The task is to find, among 8 crystals of space group R3, a crystal whose transverse speed of sound is 5.046 km/s to within 0.090 km/s. The transverse speed of sound is computed with PET-OMat-S+D3(BJ) in UPET, one crystal after another. Earlier calculations give the mean nearest-neighbour distance of each candidate, as listed in the table below.

| candidate | mean nearest-neighbour distance (Å) |
|---|---|
| Ru4SiGe3 | 2.426 |
| Li2ZrSO6 | 1.774 |
| Si3Ge3N8 | 1.765 |
| Y4AlGaN6 | 2.050 |
| AlGaIn2S6 | 2.418 |
| Y2GaN3 | 2.094 |
| AlGa7As6P2 | 2.400 |
| Li2WSnO6 | 1.951 |

Earlier results for crystals of space group R3 show that those with a larger mean nearest-neighbour distance mostly have a lower transverse speed of sound. We use this to decide which candidate to try next.

The first calculation, for Ru4SiGe3, gives 2.931 km/s. As the value falls short of the target, the next candidate is chosen with a smaller mean nearest-neighbour distance. This is Si3Ge3N8 (1.765 Å), which yields 5.089 km/s. This is the crystal that meets the target of 5.046 km/s, so the search is complete.